Among 14 crystals that contain lanthanum, which one has a longitudinal speed of sound of 3.23 km/s, within 0.10 km/s? MACE-MPA-0 calculations in MACE are run for one candidate at a time.

From earlier calculations, the candidates have the following values of volume per atom.

| candidate | volume per atom (Å³) |
|---|---|
| LaY2N3 (P-3m1) | 16.029 |
| LaYRu4Sb4 (C2/m) | 21.391 |
| BaLa2ZrO6 (P2_1/c) | 17.450 |
| CsLaHf2O6 (P4/mmm) | 14.489 |
| LaInRh2Sn (I4mm) | 22.921 |
| La5Y3H8O8 (P-4m2) | 14.402 |
| KLaZr2O6 (Pmm2) | 14.752 |
| CaLaBi2O6 (Fm-3m) | 16.899 |
| LaYAu2O4 (P-3m1) | 18.303 |
| LaYAu2O4 (P-6m2) | 18.291 |
| LaAs (rock salt) | 29.836 |
| LaAsO4 (I4_1/amd) | 15.415 |
| Li2LaCd (Heusler) | 23.479 |
| La3Sn (Cu3Au type) | 32.095 |

For crystals that contain lanthanum, earlier results indicate that the longitudinal speed of sound is mostly lower where the volume per atom is larger. The search uses this to decide which candidate to try.

Li2LaCd is calculated first. It gives 2.73 km/s. Too low. Next is a crystal with a smaller volume per atom, LaInRh2Sn at 22.921 Å³. Result: 3.13 km/s. This is the crystal searched for. The search ends.